Here is the search for a formation energy of -0.86 eV/atom, within 0.08 eV/atom, among 15 crystals of three elements. The formation energy was calculated for one candidate at a time, with PBEsol in SIESTA 5.4.2.

The table below lists each candidate together with its mean atomic mass, known beforehand.

```
candidate  structure  mean atomic mass (u)
YAuSn         P6_3mc                134.86
AgBiSe2         P3m1                118.70
CsTi2P2       I4/mmm                 58.12
MnFe6Pt       P4/mmm                 73.14
TiAlAg          P3m1                 60.91
Sc4InN5       I4/mmm                 36.47
MnCr2O4       spinel                 31.85
Sr5AlCd4      P4/mmm                 91.47
Ca2Sn3Pb3      P-4m2                132.24
YTaO4           P2_1                 55.64
Ga6As5P           Cm                 68.66
CoAu2Sn      Heusler                142.90
Ta4WC5          R-3m                 96.77
Cd5Te4Se         I-4                115.14
Zr3NbN4        Pm-3m                 52.83
```

Among crystals of three elements, a higher mean atomic mass usually goes with a higher formation energy, at least in earlier results. That steered which candidates I picked.

First up was MnFe6Pt, at 0.02 eV/atom.

Too high, so I moved to a crystal with a lower mean atomic mass, namely Sc4InN5 (36.47 u), which gave -1.84 eV/atom.

Fitting a straight line to the last two results gives a mean atomic mass of 55.79 u or so for the target. Among the rest, YTaO4 is closest at 55.64 u, and its value came to -3.37 eV/atom.

The value for YTaO4 moved away from the target rather than towards it, a sign that the mean atomic mass alone doesn't decide things. With the result too low, I turned to Ga6As5P, which has a higher mean atomic mass (68.66 u), and obtained -0.34 eV/atom.

A linear estimate based on the last two runs points to a mean atomic mass of about 66.43 u, so I took TiAlAg, whose mean atomic mass of 60.91 u is the nearest remaining. It gave -0.08 eV/atom.

The result for TiAlAg moved away from the target, against the rule of thumb, so the mean atomic mass is clearly not all that counts. Since the result is above the target, I picked CsTi2P2, whose mean atomic mass is lower, at 58.12 u. It came out at -0.86 eV/atom.

This crystal fits the target, so no further candidates needed checking.